This section determines the biaxial strain in the (0001) plane for which the mean nearest-neighbour distance of In3BiO6 (R3) is 2.2068 Å within 0.0020 Å. All runs use MACE-MPA-0 in MACE. Runs are available at -1, 0, +1 and +2 % and at no intermediate or further settings.

A first run at −1 % results in 2.1758 Å.

The result so far is too low. Since stretching a crystal usually moves its atoms apart, the next run used +1 %, which gave 2.1957 Å.

A linear estimate from the last two results gives about +2.1 %. The closest setting that can be used is +2 %, and it gives 2.2066 Å.

Since this is close enough to 2.2068 Å, the search is complete.